# Selecting from crystals of three elements by effective electron mass

Which of 11 crystals of three elements has an effective electron mass of 0.32 mₑ, to within 0.01 mₑ? Each candidate is calculated in turn with PBEsol in Quantum ESPRESSO 7.5. These calculations start from structures that had already been relaxed with PBE. Each candidate's band gap is already known from earlier work and is given in the table below.

| candidate | structure | band gap (eV) |
|---|---|---|
| Hf3Si3N8 | P-6 | 2.2 |
| BaSrF4 | R-3m | 6.4 |
| Zr3HfS8 | P-42m | 0.9 |
| Hg2As3I | C2/c | 0.6 |
| B2PN | P3m1 | 0.3 |
| Al3AsP2 | P3m1 | 1.3 |
| Zr3Si3N8 | P-6 | 2.0 |
| Zn4HgS5 | R3m | 0.7 |
| Y2Si2O7 | C2/m | 4.7 |
| Na2PtH4 | I4/mmm | 2.1 |
| CsNaF2 | R-3m | 5.3 |

Candidates are picked using a trend seen in earlier results for crystals of three elements, where a larger band gap mostly goes with a larger effective electron mass. The search starts with Hf3Si3N8, which gives 0.42 mₑ. Since this lies above the target, the next candidate is Zn4HgS5, with a smaller band gap of 0.7 eV. It gives 0.12 mₑ. The last two results, joined by a straight line, reach the target at a band gap of approximately 1.7 eV. The next candidate is therefore Zr3Si3N8 (2.0 eV), giving 0.46 mₑ. On a linear estimate, the target corresponds to a band gap near 1.5 eV. Among the remaining crystals Al3AsP2 is closest, at 1.3 eV, and its result is 0.32 mₑ. This crystal is therefore the one that was looked for, and no further candidates need checking.